### A target ionisation energy among films with (11-20) faces

This search covers 12 films with (11-20) faces. The target is an ionisation energy of 5.681 eV, within 0.100 eV. HSE06 calculations in VASP 6.6.1 are run for one candidate at a time. The atomic positions and cell shapes were taken from a prior PBE relaxation. The table below gives the band gap of each candidate, taken from earlier calculations.

| candidate | crystal structure | film | band gap (eV) |
|---|---|---|---|
| InAlN2(11-20) | P3m1 | 6.7 Å | 2.1 |
| AlB2AsP2(11-20) | P3m1 | 3.5 Å | 2.2 |
| Zn2Si2BiAsP2(11-20) | – | 8 Å, Bi at the surface | 0.2 |
| K4ZnP2(11-20) | R-3m | 5.7 Å | 1.0 |
| SiGe3(11-20) | P3m1 | 12.0 Å, H-capped | 1.5 |
| Cd2TeSe(11-20) | P3m1 | 6.8 Å | 2.4 |
| Ga2In2AsP3(11-20) | R3m | 6.1 Å | 1.2 |
| GaIn2As3(11-20) | P3m1 | 8.6 Å | 1.5 |
| MgCd2O3(11-20) | P3m1 | 7.0 Å | 2.3 |
| Hg3TeSeS(11-20) | P3m1 | 6.7 Å | 1.4 |
| K4BeAsP(11-20) | R3m | 11.3 Å | 1.1 |
| AlIn2P3(11-20) | P3m1 | 6.2 Å | 1.4 |

The choice of candidates follows a trend seen in earlier results for films with (11-20) faces. In these, a larger band gap usually comes with a higher ionisation energy.

We start with Hg3TeSeS(11-20). The calculation gives 5.829 eV. The value is above the target. The next candidate needs a smaller band gap. Ga2In2AsP3(11-20) has 1.2 eV and gives 5.612 eV. This is the crystal that was looked for. No further candidates need to be checked.